This search covers 8 crystals of space group I4_1/a. It seeks a band gap of 0.650 eV (tolerance 0.070 eV) and calculates it with LDA in SIESTA 5.4.2 for one candidate at a time. Structures were relaxed beforehand with PBEsol. Known mean atomic masses of the candidates:

```
candidate	mean atomic mass (u)
BaMoO4	49.5
ZrTiO4	33.8
SrMoO4	41.3
ZrSiO4	30.6
ZrHfO4	55.6
WPbS4	86.5
TiGeO4	30.7
MoPbO4	61.2
```

Guide for crystals of space group I4_1/a, from earlier results: a higher mean atomic mass mostly comes with a smaller band gap. BaMoO4 is run first and yields 3.906 eV. Too high, so next is MoPbO4, with its higher mean atomic mass (61.2 u). It comes out at 2.474 eV. Above the target. A higher mean atomic mass is tried with WPbS4 (86.5 u), which gives 0.630 eV. With this result the search is complete: this crystal meets 0.650 eV.